The question is which of these 12 crystals of space group P-3m1 that contain carbon has a minimum optical phonon frequency of 54.82 cm⁻¹, within 3.00 cm⁻¹. The minimum optical phonon frequency is calculated with MACE-MPA-0 in MACE 0.3.16, one candidate at a time. The volume per atom of each candidate is already known from earlier calculations:

| candidate | volume per atom (Å³) |
|---|---|
| HfTa2C3 | 11.5 |
| TiTaC | 13.4 |
| TiNbC2 | 11.3 |
| Hf2CN4 | 12.2 |
| ZrNb2CN2 | 11.6 |
| Hf3C2N | 12.2 |
| Zr8Al2C3N3 | 14.8 |
| HfW2CN2 | 10.9 |
| Ti3C2N | 10.0 |
| Rb4AuRhC4 | 26.7 |
| Y3C2I | 21.5 |
| Zr3C2N | 12.8 |

Earlier results for crystals of space group P-3m1 that contain carbon show that those with a larger volume per atom mostly have a lower minimum optical phonon frequency. That guides the choice of the next candidate. I started with TiNbC2 and got a minimum optical phonon frequency of 84.59 cm⁻¹. The last result lies above the target. Going to a larger volume per atom, the choice is Zr8Al2C3N3 with 14.8 Å³, giving 44.30 cm⁻¹. A straight line through the last two results puts the target at a volume per atom of about 13.9 Å³. Of the remaining candidates, TiTaC comes closest with 13.4 Å³, and it gives 52.97 cm⁻¹. This is close enough to 54.82 cm⁻¹, and the search ends here after three runs.